### Identification of a crystal with a specified minimum direct gap among sheets that contain oxygen

LAK calculations in VASP 6.6.1 are used to identify, among 12 sheets that contain oxygen, a crystal whose minimum direct gap equals 2.92 eV within 0.10 eV. One candidate is calculated at a time.

Values of the mean nearest-neighbour distance from earlier calculations are given below for all candidates.

| candidate | mean nearest-neighbour distance (Å) |
|---|---|
| CdSn3O4 | 2.185 |
| PbO | 2.353 |
| LiIO4 | 1.815 |
| HfO2 | 2.100 |
| AlGaO3 | 1.829 |
| ScAlO3 | 1.920 |
| AlInO3 | 1.979 |
| SrBiO2F | 2.279 |
| LiBrO4 | 1.695 |
| MoO3 | 1.760 |
| W3MoO8 | 2.042 |
| MgSn3O4 | 2.098 |

Candidates are selected on the basis that, for sheets that contain oxygen, earlier results mostly link a larger mean nearest-neighbour distance with a smaller minimum direct gap. The search begins with MgSn3O4, for which a minimum direct gap of 2.75 eV is calculated. The result lies below the target, and the next candidate is therefore AlInO3, whose mean nearest-neighbour distance is smaller at 1.979 Å. A value of 2.09 eV is obtained. The result for AlInO3 moves away from the target, contrary to the rule of thumb, indicating that mean nearest-neighbour distance alone does not determine the outcome. The search is continued. A smaller mean nearest-neighbour distance is sought next because the value is too low, and LiIO4, with a mean nearest-neighbour distance of 1.815 Å, gives 3.77 eV. The target is estimated at a mean nearest-neighbour distance of about 1.898 Å by a straight line through the last two points, and ScAlO3, with 1.920 Å, is the closest remaining choice. It gives 2.70 eV. Taking a straight line through the preceding two results, a mean nearest-neighbour distance near 1.898 Å is predicted. Among the remaining crystals, AlGaO3 (1.829 Å) is nearest and yields 2.91 eV. The target of 2.92 eV is thus met by this crystal, and no further candidates were examined.